**Tuning the mean nearest-neighbour distance of Ni2Pt2Si3Ge (Pm) by biaxial strain in the (100) plane**

The question is at which biaxial strain in the (100) plane the mean nearest-neighbour distance of Ni2Pt2Si3Ge (Pm) reaches 2.346 Å, to within 0.001 Å. We answer it by calculation with PBEsol in CP2K 2026.2. The calculations are limited to a fixed set of settings, namely -1.6, -0.8, 0, +0.8 and +1.6 %, and no values in between are available.

At 0 %, the starting point, the result is 2.354 Å. The value so far is too high. Since stretching a crystal usually moves its atoms apart, the next setting should lie on the side this indicates, and so we take -0.8 %, which gives 2.350 Å. Treating the last two runs as lying on a straight line, the target falls at about -1.60 %. At -1.6 %, the nearest available setting, we find 2.346 Å. That meets the tolerance, and we can stop after three runs.